Finding a given heat capacity at 300 K among crystals that contain aluminium

Task: find which of 12 crystals that contain aluminium has a heat capacity at 300 K of 21.1 J/(K·mol of atoms), within 0.1 J/(K·mol of atoms). Heat capacity at 300 K calculated one candidate at a time with PBEsol in VASP. Candidates with their mean nearest-neighbour distance, as calculated before:

| candidate | structure | mean nearest-neighbour distance (Å) |
|---|---|---|
| ScAl | CsCl type | 2.898 |
| AlIn2AsP2 | I-4m2 | 2.484 |
| Al2Cu | CdI2 type | 2.545 |
| AlInP2 | P-4m2 | 2.420 |
| Al8RuOs3 | Immm | 2.595 |
| AlGaCu2Se4 | I-4 | 2.397 |
| ScAlAg2 | Heusler | 2.819 |
| Al2S3 | Cc | 2.226 |
| Al4Ni3Rh | Im-3m | 2.511 |
| Al2AsP | P-4m2 | 2.400 |
| InAlN2 | I-42d | 1.965 |
| Al2InAs3 | Imm2 | 2.482 |

The choice of candidates relies on earlier results for crystals that contain aluminium, in which a larger mean nearest-neighbour distance has mostly come with a higher heat capacity at 300 K.

The first candidate, Al2Cu, gives 23.6 J/(K·mol of atoms). Too high, so the search moves to a smaller mean nearest-neighbour distance. Al2S3, with 2.226 Å, gives 21.1 J/(K·mol of atoms). This is the crystal sought. Search closed.